# Finding the biaxial strain in the (100) plane that gives WMo3N4 (C2/m) its target in-plane stress

At which biaxial strain in the (100) plane does the in-plane stress of WMo3N4 (C2/m) hit -18.0 GPa, within 2.0 GPa? We find out by running r2SCAN calculations in VASP. The settings available for runs are -2.4, -1.2, +1.2 and +2.4 %, and only those.

We start at +2.4 % and get 14.2 GPa. So far the result is too high. We know that more stretching needs more tensile stress, so that points to -1.2 % as the next setting. It gives -8.2 GPa.

From the last two runs, a linear estimate lands at about -2.8 %. The closest setting we can use is -2.4 %. Result: -16.8 GPa. Close enough to the target of -18.0 GPa, so we are done after three runs.